The target is a Fermi velocity of 5.43 ×10⁵ m/s for LiAl (Fd-3m), within 0.01 ×10⁵ m/s. We calculate with PBE in FLEUR MaX-R8.1 to locate the pressure that gives it. The crystal structures stem from an earlier r2SCAN relaxation. Runs are available at 0, 2.5, 5 and 7.5 GPa and at no other setting.

At 0 GPa, the first calculation yields 5.51 ×10⁵ m/s. The opening run at the edge of the range returns a value above the target. That leaves settings on one side only, and 5 GPa comes next, with a result of 5.36 ×10⁵ m/s.

From the last two runs, a linear estimate puts the target at about 2.7 GPa. The run at 2.5 GPa, the nearest available setting, returns 5.43 ×10⁵ m/s. That meets the target of 5.43 ×10⁵ m/s within the tolerance, and the search stops after three runs.